Tuning the density of GaInO3 (R-3) by biaxial strain in the (0001) plane

The aim is to find the biaxial strain in the (0001) plane that gives GaInO3 (R-3) a density of 6.680 g/cm³, to within 0.020 g/cm³. Runs with SevenNet-l3i5+D3(BJ) in SevenNet settle the question. Runs are available only at the following settings: -2, -1, 0, +1 and +2 %.

Starting at −2 %, the calculation gives 6.923 g/cm³. At this point the value is too high. We know that stretching a crystal usually lowers its density. Following that, the next choice is −1 %, and the result is 6.845 g/cm³. From a straight line through the two latest results, the target should be reached at roughly +1.1 %. At +1 %, the nearest setting available, the result is 6.693 g/cm³. The result lies within the tolerance, and the search is finished.